Let's find the pressure at which the lattice parameter a of SiGeO4 (Cmmm) hits 6.044 Å, within 0.003 Å. We use SIESTA with PBEsol+D3 for each run. Keep in mind that runs are possible only at 0, 1.5, 3 and 6 GPa, and at no other setting.

We begin at 6 GPa, which gives 6.005 Å.

Here the physics tells us where to go: pressure usually shortens the lattice parameters. Our value is too low, so we step to 1.5 GPa and get 6.042 Å.

This is close enough to 6.044 Å, and we can stop after two runs.